The question is at which thickness of a film with (001) faces the electron affinity of TiO2 (I4_1/amd) reaches 5.247 eV, within 0.007 eV. I answered it with LDA calculations in VASP. For the structures I used PBEsol relaxations done in advance, with a different method from the one used here. I can only run the calculations at 7.2, 9.6, 11.9 and 14.3 Å, so the answer has to come from one of those settings.

I started at 11.9 Å and got 5.226 eV. That falls short of the target. With only one run the direction is unknown, so I checked 14.3 Å, which gives 5.245 eV. That is within the tolerance, so I stopped there.